**NbMoS4 (P-6m2): choice of share of S replaced by Sb for a target lattice parameter c**

This entry looks for the share of S replaced by Sb at which NbMoS4 (P-6m2) has a lattice parameter c of 12.550 Å, within 0.060 Å. The runs use rVV10 in the unnamed code. No setting other than 0, 2.78, 6.25 and 25 % is open for a run.

At 0 %, the first result is 12.310 Å.
The search began at the end of the range. That first value was too low. So the remaining settings all lie on one side. Next comes 6.25 %, which gives 12.819 Å.
A straight line through the last two runs reaches the target at about 2.9 %. The nearest available setting is 2.78 %. It gives 12.581 Å.
This lies close enough to the target of 12.550 Å. The search stops after three runs.

Runs, in the order performed:

```
share replaced (%)   c (Å)
0                   12.310
6.25                12.819
2.78                12.581
```